For Sn (I4_1/amd), we look for the biaxial strain in the plane normal to [001] that brings the shortest interatomic distance to 3.134 Å, within 0.009 Å. The runs are done with PBE in the unnamed code. Runs can only be done at -4.59, -4.45, -3.35, 0 and +2 %. Nothing in between is available.

We start at 0 % and obtain 3.081 Å.
The value so far is too low. Since stretching a crystal usually moves its atoms apart, the next run moves to +2 %, which gives 3.136 Å.
This meets the tolerance, which ends the search after two runs.
Interpolation puts the setting for exactly 3.134 Å at roughly +1.927 %.